Among 10 crystals of two elements, we looked for a maximum zone-centre phonon frequency without LO shift of 253.2 cm⁻¹, within 10.0 cm⁻¹. The maximum zone-centre phonon frequency without LO shift was computed with RPBE in SIESTA for one candidate at a time. The candidates and their mean nearest-neighbour distance, taken from earlier calculations, are given below.

| candidate | structure | mean nearest-neighbour distance (Å) |
|---|---|---|
| FeSi2 | P4/mmm | 2.360 |
| HfN | rock salt | 2.288 |
| ZrN | rock salt | 2.312 |
| TiN | rock salt | 2.138 |
| ScN | P6_3/mmc | 2.166 |
| GaN | wurtzite | 1.990 |
| PdPt3 | Cu3Au type | 2.815 |
| InN | rock salt | 2.386 |
| CoAg | WC type | 2.755 |
| CaHg5 | P6/mmm | 3.046 |

Earlier results for crystals of two elements show that those with a larger mean nearest-neighbour distance mostly have a lower maximum zone-centre phonon frequency without LO shift. We used this to guide the choice.

The first candidate is CoAg. Its maximum zone-centre phonon frequency without LO shift is 209.1 cm⁻¹.

To raise the result, we chose InN, whose mean nearest-neighbour distance is smaller (2.386 Å). This gives 250.1 cm⁻¹.

The result is within the tolerance, so the search ends with this crystal after two runs.